Which biaxial strain in the (001) plane gives NiPtSi2 (Pmc2_1) a density of 9.561 g/cm³, within 0.010 g/cm³? This is found by calculation, with r2SCAN in the unnamed plane-wave code. The choice is restricted to -2.25, -1.5, -0.75 and 0 %.

The search begins at -0.75 %, which gives 9.648 g/cm³.
The value so far is too high. Since stretching a crystal usually lowers its density, the next setting is 0 %, on the side this points to. It gives 9.561 g/cm³.
That meets the target of 9.561 g/cm³ within the tolerance, so no further runs are needed.